We look among 13 crystals that contain hafnium for one whose electronic permittivity is 16.80, to within 0.20. Each candidate is calculated separately with PBEsol in VASP.

The table lists the minimum direct gap of every candidate, taken from earlier calculations.

```
candidate              minimum direct gap (eV)
HfSiS4 (I4_1/amd)                         1.81
Li8HfO6 (R-3)                             5.67
ZrHf2TiO8 (I-4)                           3.57
Mg4HfSiO8 (F-43m)                         4.31
ZrHfTi2O8 (Imm2)                          2.53
ZrHfTi2O8 (P422)                          3.01
ZrHfO4 (I4_1/a)                           4.24
Hf3SnO8 (I-42m)                           3.76
HfSi2SnO8 (Immm)                          2.52
BaCaZrHfO6 (F-43m)                        3.39
CaHfN2 (P4/nmm)                           1.67
HfPtGe (half-Heusler)                     1.35
HfTi2O6 (C2)                              3.91
```

Earlier results for crystals that contain hafnium show that those with a larger minimum direct gap mostly have a lower electronic permittivity. That guides the choice here.

1. The first crystal calculated is CaHfN2. Result: 6.77.
2. Too low, so we go to a smaller minimum direct gap: HfPtGe (1.35 eV), which gives 16.84.

So this is the crystal we were looking for.